For MoTeS (single layer), we look for the biaxial strain in its plane at which the mean nearest-neighbour distance comes to 2.5275 Å, allowing a deviation of 0.0020 Å. Each run uses PBEsol in VASP. Calculations are available only at the following settings: -1.5, 0, +1.5 and +3 %.

To start, we try -1.5 %, which gives 2.4972 Å. Recall that stretching a crystal usually moves its atoms apart. The value so far being too low, the next run takes +1.5 %, and the result is 2.5172 Å.

Next, a straight line through the two latest points suggests about +3.0 %. The nearest available choice, +3 %, yields 2.5286 Å. That value lies close enough to the target of 2.5275 Å, and the search stops after three runs.